## Matching a desired elastic constant C11 within a set of crystals that contain bismuth

The question here is which of 10 crystals that contain bismuth has an elastic constant C11 of 187.1 GPa, within 10.0 GPa. The elastic constant C11 is calculated with SevenNet-l3i5 in SevenNet, one candidate at a time.

The following table gives the mean nearest-neighbour distance of the candidates, as found in earlier calculations.

```json
[
  {"candidate": "K3Bi", "structure": "Fm-3m", "mean nearest-neighbour distance (Å)": 3.7796},
  {"candidate": "K2NbBiO6", "structure": "Fm-3m", "mean nearest-neighbour distance (Å)": 2.2062},
  {"candidate": "TlBiSeS", "structure": "P4/mmm", "mean nearest-neighbour distance (Å)": 2.9758},
  {"candidate": "GaBiO4", "structure": "P3_121", "mean nearest-neighbour distance (Å)": 1.8914},
  {"candidate": "ZnPd6BBi", "structure": "P-6", "mean nearest-neighbour distance (Å)": 2.4588},
  {"candidate": "FeRuBi2O6", "structure": "R3", "mean nearest-neighbour distance (Å)": 2.1002},
  {"candidate": "BaRuBi2", "structure": "I4/mmm", "mean nearest-neighbour distance (Å)": 3.0908},
  {"candidate": "DyBi2O4F", "structure": "P4/mmm", "mean nearest-neighbour distance (Å)": 2.3816},
  {"candidate": "Ag3Bi2SbS6", "structure": "P-3m1", "mean nearest-neighbour distance (Å)": 2.8022},
  {"candidate": "Al2Ga5BiO12", "structure": "R3", "mean nearest-neighbour distance (Å)": 1.9540}
]
```

Earlier results help here. Among crystals that contain bismuth, those whose mean nearest-neighbour distance is larger mostly have an elastic constant C11 that is lower, and this guides the choice.

The search opens with BaRuBi2, whose elastic constant C11 is 83.6 GPa.

That falls short, so a crystal with a smaller mean nearest-neighbour distance is next. For ZnPd6BBi, with a mean nearest-neighbour distance of 2.4588 Å, we find 146.5 GPa.

Joining the two most recent results by a straight line, the target should lie at a mean nearest-neighbour distance of roughly 2.0509 Å. We therefore try FeRuBi2O6 (2.1002 Å) and obtain 193.0 GPa.

This crystal is the one we were looking for, found after three runs.